The target is a transverse strain of −0.512 % ± 0.050 % for FeCoPd (P3m1). The strain along [0001] under uniaxial stress is varied and each setting is evaluated with EAM in LAMMPS 22 Jul 2025. Calculations are available only at the following settings: -2, -1, +1 and +2 %.

The first run, at +1 %, gives −0.256 %.

The result so far is too high. Given that a crystal that is stretched in one direction usually shrinks across it, +2 % is chosen next and yields −0.501 %.

This lies within the tolerance, and the search ends.